There are 11 films with (001) faces to choose from. We want one with a surface energy of 0.839 J/m², give or take 0.060 J/m². We calculate one candidate at a time with PET-OMat-S in UPET. Below is the mean nearest-neighbour distance of each candidate. These numbers are from earlier calculations.

| candidate | crystal structure | film | mean nearest-neighbour distance (Å) |
|---|---|---|---|
| CeSi(001) | Pnma | 5.9 Å | 2.679 |
| ScSb(001) | rock salt | 11.8 Å | 2.910 |
| PtSnSe(001) | P2_13 | 6.4 Å | 2.542 |
| Pb2TeSe(001) | C2/m | 21.8 Å | 3.068 |
| CoSi(001) | P2_13 | 11.1 Å | 2.295 |
| Co2SbAsSe2(001) | P2_1 | 5.8 Å | 2.336 |
| ThN(001) | rock salt | 12.8 Å | 2.499 |
| ScZn2(001) | I4_1/amd | 11.8 Å | 2.690 |
| RuGe(001) | P2_13 | 9.7 Å | 2.489 |
| Ti2NbN3(001) | I4/mmm | 6.4 Å | 2.111 |
| Co2Ir(001) | C2/c | 8.3 Å | 2.521 |

Earlier results for films with (001) faces show a trend. Those with a larger mean nearest-neighbour distance mostly have a lower surface energy. I used this to choose the next candidate.

Our first candidate is RuGe(001), with a calculated surface energy of 1.629 J/m².

The result is above the target. The next candidate should have a larger mean nearest-neighbour distance. We choose ScSb(001), at 2.910 Å. It gives 0.507 J/m².

We draw a straight line through the last two results. It meets the target at a mean nearest-neighbour distance of about 2.785 Å. The nearest remaining crystal is ScZn2(001) (2.690 Å). Its result is 0.851 J/m².

This is within the tolerance. So this crystal is the one, found after three runs.